The task is to pick, from 9 crystals that contain aluminium, a crystal whose density is 4.756 g/cm³, within 0.300 g/cm³. The density is computed with PET-OMat-S in UPET, one candidate after another. The table below lists the mean atomic mass of each candidate, which is known in advance.

| candidate | structure | mean atomic mass (u) |
|---|---|---|
| Al4BAs5 | R3m | 49.33 |
| Al3GaPd2 | Fmm2 | 60.58 |
| Al2Ga5In3As10 | Pm | 74.81 |
| Hf8AlGe3 | P422 | 139.40 |
| Ta6AlGa | Pm-3 | 147.80 |
| LaAl2FeO6 | R32 | 34.47 |
| ScAlN2 | P4/mmm | 24.99 |
| AlGaCdTe2S2 | C2 | 75.49 |
| Sc3AlGaN5 | Imm2 | 30.16 |

Earlier results show that, for crystals that contain aluminium, those with a higher mean atomic mass mostly have a higher density. The choice of candidates follows this.

1. I started with Al4BAs5, whose density comes out as 3.776 g/cm³.
2. This is too low. Going to a higher mean atomic mass leads to Al2Ga5In3As10, at 74.81 u, which gives 4.885 g/cm³.

With this result the crystal counts as a match for 4.756 g/cm³, and no further candidates need to be checked.